A crystal with a target electron affinity among single layers

Among 11 single layers, the aim is one with an electron affinity of 5.22 eV, within 0.08 eV. Candidates are calculated one after another with WC in GPAW. The structures used here were relaxed beforehand with r2SCAN. Previous calculations provide the band gap for all candidates, as follows:

```
candidate     band gap (eV)
Cd2PbBr6                3.2
Sn2SeS3                 1.0
Sb2Te3                  0.6
ZrHfO4                  4.3
HfSn3Se2S6              0.5
ZrHfSe4                 0.4
GeAs                    1.6
W2MoTe2Se2S2            1.4
ZrSn2S6                 0.9
CdPb2Br6                2.9
ZrHfS4                  1.1
```

Among single layers, a larger band gap has mostly gone with a smaller electron affinity in earlier results. That guided the choice here.

For GeAs, the first candidate, the result is 3.60 eV. Too low. I moved to a smaller band gap with ZrHfSe4 (0.4 eV), which gives 5.17 eV. This is the crystal in question. The search is finished after two runs.